## Tuning the strain normal to the plane of Ni3PdSi4 (Pm) through the biaxial strain in the (001) plane

In this exercise we ask at which biaxial strain in the (001) plane the strain normal to the plane of Ni3PdSi4 (Pm) reaches -2.29 %, within 0.30 %. We answer the question with PBEsol calculations in VASP. You are limited to the settings -3, -1.5, +1.5 and +3 %, and no runs can be made at values in between.

At -1.5 %, where we start, the calculation gives 1.50 %. Since the value is too high and a crystal that is stretched in a plane usually gets thinner across it, there is no need to test settings on the other side. The next run, at +1.5 %, produces -1.44 %. A straight line through the last two runs reaches the target at about +2.4 %. The nearest available setting is +3 %, and it gives -3.03 %. At this point the search stops without success: the settings +1.5 % and +3 % are adjacent, their results bracket the target of -2.29 %, and both lie outside the tolerance. The nearest result belongs to +3 % and is -3.03 %. A straight line through the two points crosses the target near +2.3 %.